Finding the share of Se replaced by S at which ZnIn2Se4 (P-42m) reaches a target volume per atom

The question addressed here is which share of Se replaced by S brings the volume per atom of ZnIn2Se4 (P-42m) to 23.333 Å³, to within 0.200 Å³, and it is answered by a series of PBEsol calculations with VASP. Runs are available at 0, 25, 50, 75 and 100 % and at no other setting.

At 50 %, the starting point of the search, the result is 24.968 Å³. Since the value is too high and a single point cannot indicate which way to proceed, a second run at 75 % follows. It gives 24.178 Å³. The change moved the value toward the target without reaching it. The next run is therefore made further on, at 100 %, and yields 23.375 Å³. This lies within the tolerance around the target of 23.333 Å³, so the search ends here after three runs.